Using MACE-MPA-0 in MACE 0.3.16, we searched for the share of Ge replaced by Si at which the lattice parameter b of Ni2PdPtGe4 (Pm) equalled 3.42 Å within 0.01 Å. Runs could be carried out only at 0, 25, 50, 75 and 100 %, so the search was restricted to these settings.

The search started with a run at 25 %, which gave 3.55 Å.

The value was too high. Since one run could not tell us the direction, we tried 0 % next and obtained 3.66 Å.

From the last two runs, a linear estimate put the target at about 55 %. The nearest setting we could use was 50 %. It gave 3.51 Å.

Drawing a straight line through the last two results, we estimated the target at about 80 %. We ran at 75 %, the nearest available setting, and obtained 3.44 Å.

Moving the right way but not far enough, we took a further step to 100 %. It gave 3.42 Å.

This fell within the tolerance, so the search was complete after five runs.